Reaching a target volume per atom in GaAs (zinc blende) by varying the strain along [110] under uniaxial stress

To find the strain along [110] under uniaxial stress at which GaAs (zinc blende) has a volume per atom of 23.97 Å³, within 0.01 Å³, a series of GFN1-xTB calculations was run in tblite 0.8.0. Runs can be performed at -1.5, -1, -0.5 and 0 %, and at no settings in between.

The first run, at 0 %, gives 24.09 Å³. At this point the result is too high. It is known that stretching a crystal usually gives it more volume. This points the search toward −1 %, where the value is 23.97 Å³. This is within the tolerance of the target, so the search ends here.